# Worked example: choosing from crystals of two elements by minimum direct gap

Which of 10 crystals of two elements has a minimum direct gap of 6.9 eV, to within 0.3 eV? The minimum direct gap is calculated with PBE in FLEUR, one candidate at a time. The crystal structures had been relaxed beforehand with LDA. The known mean atomic masses of the candidates are these.

```
candidate          mean atomic mass (u)
K3Bi (P6_3/mmc)                    81.6
KF (rock salt)                     29.0
GeSe (R3m)                         75.8
LiF (rock salt)                    13.0
RbF (rock salt)                    52.2
GaN (zinc blende)                  41.9
AgCl (rock salt)                   71.7
SnSe2 (Fd-3m)                      92.2
NaF (rock salt)                    21.0
ZnTe (wurtzite)                    96.5
```

We are guided by earlier results for crystals of two elements: within this group, a higher mean atomic mass mostly goes with a smaller minimum direct gap.

The search opens with SnSe2, which gives 0.4 eV. To bring the value up, we move to KF, whose mean atomic mass of 29.0 u is lower. Its result is 6.8 eV. This is the crystal we were looking for, so the search ends here.